At which pressure does the mean nearest-neighbour distance of AlIn4P5 (Imm2) reach 2.4956 Å, within 0.0040 Å? We answer this with PBE calculations in GPAW 26.7.0. Calculations are available only at 0, 2, 4, 6 and 8 GPa.

Starting at 4 GPa gives 2.4523 Å.

Because pressure usually brings the atoms closer together, a value that is too low points to 0 GPa. It gives 2.4959 Å.

With this result within tolerance, the search for 2.4956 Å ends.